Mean nearest-neighbour distance of Al2AsP (R3m) as a function of biaxial strain in the (0001) plane

The task is to find the biaxial strain in the (0001) plane at which the mean nearest-neighbour distance of Al2AsP (R3m) reaches 2.3698 Å, within 0.0008 Å. LDA calculations in CP2K provide the answer. The available runs cover -1, -0.5, 0, +0.5 and +1 % and no settings in between.

The search begins at 0 %, which gives 2.3742 Å. The current result is too high, and stretching a crystal usually moves its atoms apart. The search therefore tries -1 % next and obtains 2.3660 Å. A straight line through the last two runs reaches the target at about -0.54 %. The nearest available setting is -0.5 %, which gives 2.3701 Å. That result meets the tolerance, and the search ends after three runs.